### Finding the biaxial strain in the (001) plane that gives In4SeS3 (P1) its wanted density

This search asks at which biaxial strain in the (001) plane In4SeS3 (P1) reaches a density of 5.460 g/cm³, within 0.010 g/cm³. VASP with r2SCAN+D3(BJ) supplies the values. The available runs use -1.5, -0.75, 0, +0.75 and +1.5 %, and nothing lies in between.

The first run, at 0 %, gives 5.359 g/cm³. The current result is too low. Since stretching a crystal usually lowers its density, the next run moves to −0.75 %, which gives 5.423 g/cm³. From a straight line through the last two points, the target lies at about −1.18 %. The nearest setting, −1.5 %, gives 5.489 g/cm³. The target of 5.460 g/cm³ lies between the results for −1.5 % and −0.75 %, two neighbouring settings, but neither result falls within the tolerance. The closest is −1.5 %, with 5.489 g/cm³. A straight line between the two results reaches the target at about −1.17 %.

The following table collects all the runs from this section in the order of calculation.

```
strain (%)  density (g/cm³)
0                     5.359
−0.75                 5.423
−1.5                  5.489
```